## Target volume per atom of NaNbN2 (R-3m): scan in share of Na replaced by Li

At which share of Na replaced by Li does NaNbN2 (R-3m) reach a volume per atom of 11.5 Å³, within 0.1 Å³? This is determined by calculations with PBEsol in VASP. Runs exist for 0, 25, 50, 75 and 100 % only. Other settings are not covered.

Starting value: 10.2 Å³ at 100 %. The search started at an end of the setting range. That run gave a value below the target, so the remaining candidates all lie on one side of it. 75 % is next and gives 10.7 Å³. A linear estimate based on the last two runs gives 35 %. The closest available setting is 25 %. It yields 11.5 Å³. This value meets the target within the tolerance, and the search is finished after three runs.

All runs, in chronological order:

| share replaced (%) | volume per atom (Å³) |
|---|---|
| 100 | 10.2 |
| 75 | 10.7 |
| 25 | 11.5 |